I searched for the biaxial strain in the (0001) plane that gave MgScGaO4 (R3m) a band gap of 3.071 eV within 0.020 eV, calculating each setting with WC in SIESTA. The crystal structures had been relaxed with r2SCAN before these calculations. The calculations could only be run at -1.5, 0, +1.5 and +3 %.

The first run, at 0 %, gave 3.208 eV. This was too high. With only one result I could not tell which way to move, so the second run was at +3 %, giving 3.036 eV. The target lay between the results at 0 % and +3 %, so the next run was at +1.5 %, between the two. It gave 3.124 eV. Neither +1.5 % nor +3 % gave a result within the tolerance, although these two neighbouring settings straddled 3.071 eV. Interpolating linearly between them gave about +2.4 %. Of the two, +3 % came closest with 3.036 eV.